A screen of crystals that contain arsenic by mean nearest-neighbour distance

Which of 9 crystals that contain arsenic has a mean nearest-neighbour distance of 3.06 Å, within 0.03 Å? The mean nearest-neighbour distance was calculated for one candidate at a time with r2SCAN+rVV10 in VASP 6.6.1.

The mean atomic mass is available for all candidates and is tabulated here.

| candidate | mean atomic mass (u) |
|---|---|
| Bi4AsTe4Br (C2/m) | 150.1 |
| Ga6AsN5 (R32) | 46.9 |
| AlAs (wurtzite) | 51.0 |
| Ca3SbAs (Pm-3m) | 63.4 |
| AlBAs2 (Amm2) | 46.9 |
| ScAsTeSe2 (R3m) | 81.1 |
| NiAs2 (Pnnm) | 69.5 |
| Ni2AsI (R3m) | 79.8 |
| Al2GaAs2P (P3m1) | 50.8 |

For crystals that contain arsenic, earlier results indicate that the mean nearest-neighbour distance is mostly larger where the mean atomic mass is higher. The choice of candidates follows this tendency.

1. For Ga6AsN5, the first candidate, the calculated mean nearest-neighbour distance is 1.90 Å.
2. As the result falls short of the target, the search moves to a higher mean atomic mass. The next candidate, Bi4AsTe4Br (150.1 u), yields 3.04 Å.

This is the crystal that was looked for, and the search concludes after two runs.